### Finding the strain along [11-20] under uniaxial stress that gives Mg2ZrTiS6 (R3) the wanted mean nearest-neighbour distance

We look for the strain along [11-20] under uniaxial stress that gives Mg2ZrTiS6 (R3) a mean nearest-neighbour distance of 2.4682 Å, within 0.0010 Å, using PBE calculations in the unnamed code. You may choose from -3, -2, -1 and 0 %, and no other settings are possible.

The search begins at 0 %, which gives 2.4769 Å. So far the result is too high, and it is known that stretching a crystal usually moves its atoms apart. The search therefore continues with -2 % and obtains 2.4660 Å.

The target lies between the results at -2 % and 0 %, so the next run is at -1 %, between the two. It gives 2.4714 Å. Since 2.4682 Å lies between the results for the adjacent settings -2 % and -1 %, and neither is within the tolerance, no available setting fits. The best we can report is -2 %, giving 2.4660 Å. Linear interpolation between the two suggests about -1.6 %.